# Searching among iridium vacancies for a crystal with a chosen defect formation energy

Calculations at the PET-MAD-S 1.6 level in UPET are used here to find, one by one, which of 16 iridium vacancies has a defect formation energy of 2.088 eV, within 0.100 eV. Listed here is maximum shift of a host atom for the candidates, as found in earlier calculations.

\begin{tabular}{lrrr}
\hline
candidate & crystal structure & defect & max. shift of a host atom (Å) \\
\hline
Co3IrSi3Ge & R3 & Ir vacancy, cell of 31 atoms & 0.20 \\
Al2RhIr & P4/mmm & Ir vacancy, cell of 31 atoms & 0.09 \\
SrIrP & P2\_13 & Ir vacancy, cell of 23 atoms & 0.20 \\
Ir & fcc & Ir vacancy, cell of 26 atoms & 0.03 \\
IrSb3 & Im-3 & Ir vacancy, cell of 31 atoms & 0.10 \\
Be2AlGaIr4 & R-3m & Ir vacancy (next to 1 Al, 4 Be and 3 Ga), cell of 31 atoms & 0.17 \\
Ir3W & P6\_3/mmc & Ir vacancy, cell of 23 atoms & 0.07 \\
Pt3IrSi4 & Pm & Ir vacancy, cell of 31 atoms & 0.16 \\
IrRu & P4/mmm & Ir vacancy, cell of 31 atoms & 0.04 \\
AlIr & P3m1 & Ir vacancy (site 1 of 4), −3\% biaxial strain in the (0001) plane, cell of 31 atoms & 0.19 \\
AlCuIr & Pmmm & Ir vacancy, cell of 23 atoms & 0.10 \\
CuIr & WC type & Ir vacancy, cell of 35 atoms & 0.05 \\
Al3Cu2Ir & Cmmm & Ir vacancy, cell of 23 atoms & 0.13 \\
Nb3Ir & Pm-3n & Ir vacancy, cell of 31 atoms & 0.02 \\
PtIrSi2 & Cm & Ir vacancy (site 3 of 3), cell of 31 atoms & 0.18 \\
Ta2NbIr & Heusler & Ir vacancy, cell of 31 atoms & 0.03 \\
\hline
\end{tabular}

For iridium vacancies, earlier results indicate that defect formation energy mostly falls where maximum shift of a host atom is larger. The search uses this to pick candidates.

For the first candidate, the Ir vacancy in CuIr, the defect formation energy comes out at 1.662 eV. Since the result is too low, the Ir vacancy in Ir is chosen next for its smaller maximum shift of a host atom of 0.03 Å, and it gives 2.051 eV. Being within the tolerance, this crystal concludes the search.